### Screening crystals of space group P6_3/mmc for a target band gap

Among 11 crystals of space group P6_3/mmc, one with a band gap of 1.0 eV, within 0.1 eV, is sought. Calculations with r2SCAN in Quantum ESPRESSO 7.5 are run one candidate at a time. Before these calculations, the structures had been relaxed with PBE. The mean atomic mass is known for all candidates. It is listed below.

```
candidate  mean atomic mass (u)
CaReH9                     21.4
KAu2                      144.3
HfC                        95.3
LiS                        19.5
MgO                        20.2
BaNaPdH3                   45.0
Hf2SN2                     83.4
Ti3SiC2                    32.6
Ti3SiB2                    32.2
RbVBr3                     75.2
NaS                        27.5
```

We choose candidates using a trend in earlier results for crystals of space group P6_3/mmc. In these, the band gap is mostly smaller when the mean atomic mass is higher.

First, RbVBr3 is calculated. The result is 1.8 eV. The result is above the target. The next choice is HfC, with a higher mean atomic mass of 95.3 u. It gives 0.0 eV. A straight line through the last two points suggests a mean atomic mass of about 84.1 u. The candidate left that comes nearest is Hf2SN2, with 83.4 u. It gives 1.0 eV. This is the crystal we were looking for. No more candidates are needed.